A target bulk modulus among crystals of three elements

Which of 11 crystals of three elements has a bulk modulus of 172.4 GPa, within 7.0 GPa? To find out, we calculate the bulk modulus with MACE-MPA-0 in MACE 0.3.16, one candidate at a time. We begin with what earlier calculations tell us: the volume per atom of every candidate, shown in the table below.

| candidate | volume per atom (Å³) |
|---|---|
| Ge4Sn3C3 (Cm) | 18.60 |
| In4CoAu (R-3m) | 22.11 |
| YbScSi2 (Amm2) | 20.25 |
| InAgBi2 (P-6m2) | 29.50 |
| Zr3HfN4 (I4/mmm) | 12.09 |
| YGa5N6 (Cm) | 12.56 |
| Al4Ni3Pt (Pm) | 12.91 |
| Co2IrSi6 (Immm) | 13.78 |
| Ti3NO3 (R-3m) | 11.01 |
| TaNbC2 (C2/m) | 11.32 |
| Mg3FeF8 (Cmmm) | 11.82 |

For crystals of three elements, earlier results show that the volume per atom and the bulk modulus mostly move in opposite directions, so that a larger volume per atom goes with a lower bulk modulus. We used this trend to pick the next candidate. Our first choice is Zr3HfN4, with a calculated bulk modulus of 257.9 GPa. This is too high, so we next take a crystal with a larger volume per atom: Ge4Sn3C3, whose volume per atom is 18.60 Å³. It gives 98.8 GPa. A straight line through the last two results puts the target at a volume per atom of about 15.59 Å³. Of the candidates left, Co2IrSi6 comes nearest, with 13.78 Å³, and it gives 171.2 GPa. So this is the crystal that was sought, and the search ends at this point.